## Volume per atom of LaCuS2 (P2_1/c) as a function of strain along [010] under uniaxial stress

At which strain along [010] under uniaxial stress does the volume per atom of LaCuS2 (P2_1/c) come to 19.79 Å³, within 0.01 Å³? Calculations with PBEsol in GPAW 26.7.0 are used to answer this. Only the following settings can be computed: -2, -1, 0, +1 and +2 %.

The initial run is at 0 %. It gives 19.90 Å³.

The next run uses -2 % and gives 19.79 Å³. It was chosen because the value so far is too high and stretching a crystal usually gives it more volume. The result lies close enough to the target of 19.79 Å³, so no further run is needed.